This entry searches 12 crystals that contain hafnium for an elastic constant C13 of 83 GPa within 3 GPa, calculating one candidate at a time by PET-OMAD-S in UPET. Earlier calculations give the following values of volume per atom for the candidates.

| candidate | volume per atom (Å³) |
|---|---|
| HfTi2CN2 (P3m1) | 10.251 |
| ZrHfTiN3 (P-6m2) | 10.810 |
| HfTaC2 (P4/nmm) | 11.521 |
| Hf3TiB8 (P6/mmm) | 9.435 |
| CaHf2W2S6 (P4/mmm) | 18.892 |
| ZrHf3Mo8 (R3m) | 17.608 |
| HfTaAlC (P-3m1) | 15.160 |
| HfTaMo2 (P4/mmm) | 17.008 |
| Hf2Ge (I4/mcm) | 18.838 |
| HfZnCu2S4 (I-4) | 19.204 |
| HfTaNbC3 (I4mm) | 11.347 |
| Hf2CdAg (P4mm) | 19.858 |

Among crystals that contain hafnium, a larger volume per atom has mostly gone with a lower elastic constant C13 in earlier results. I let this guide which candidate to try.

1. The first candidate is HfTaC2, and its elastic constant C13 comes out as 95 GPa.
2. To bring the value down I take HfTaAlC, whose volume per atom of 15.160 Å³ is larger. It yields 98 GPa.
3. With HfTaAlC the value moved the wrong way, which shows that volume per atom is not the only factor. I carry on. Since the result lies above the target, I choose a candidate with a larger volume per atom. It is ZrHf3Mo8 (17.608 Å³), and the result is 148 GPa.
4. The result for ZrHf3Mo8 moved away from the target, against the rule of thumb, so volume per atom is not all that counts. I continue the search. To bring the value down I take Hf2CdAg, whose volume per atom of 19.858 Å³ is larger. It yields 83 GPa.

This is the crystal I was looking for.